### Which of the crystals of space group I-42d reaches a chosen minimum direct gap

Using LDA in SIESTA 5.4.2, we calculate the minimum direct gap of 10 crystals of space group I-42d one after the other until one reaches 3.36 eV within 0.20 eV.

For each candidate, the mean nearest-neighbour distance is already known from previous calculations. The table collects these values.

| candidate | mean nearest-neighbour distance (Å) |
|---|---|
| RbInS2 | 2.648 |
| CdGeP2 | 2.379 |
| CO2 | 1.390 |
| LiAlS2 | 2.287 |
| GaAlN2 | 1.892 |
| MgCdTe2 | 2.759 |
| LiBO2 | 1.588 |
| MgIn2Se4 | 2.611 |
| Al2CS | 2.050 |
| MgCdS2 | 2.443 |

The choice of the next candidate follows a trend seen in earlier results for crystals of space group I-42d: a larger mean nearest-neighbour distance mostly comes with a smaller minimum direct gap.

1. A first calculation, for Al2CS, returns 1.53 eV.
2. Too low a value calls for a smaller mean nearest-neighbour distance. With 1.588 Å, LiBO2 fits, and its calculation yields 7.24 eV.
3. From a linear estimate through the last two points, the target requires a mean nearest-neighbour distance near 1.902 Å. The nearest remaining candidate is GaAlN2, at 1.892 Å, which gives 3.26 eV.

Here the result agrees with the target of 3.36 eV, which identifies this crystal as the one sought.